Finding the biaxial strain in the (001) plane for a set volume per atom in Al3Ga2InAs6 (Cm)

The task is to find the biaxial strain in the (001) plane that brings the volume per atom of Al3Ga2InAs6 (Cm) to 23.396 Å³, within 0.030 Å³. Each run uses PET-OMat-S+D3(BJ) in UPET 0.3.1. Only the settings -1.5, -1, -0.5 and 0 % are available for this search.

The first run, at -1.5 %, gives 23.210 Å³.

The value so far is too low. Since stretching a crystal usually gives it more volume, the search moves to -1 %, which gives 23.380 Å³.

This lies within the tolerance, so the search stops here.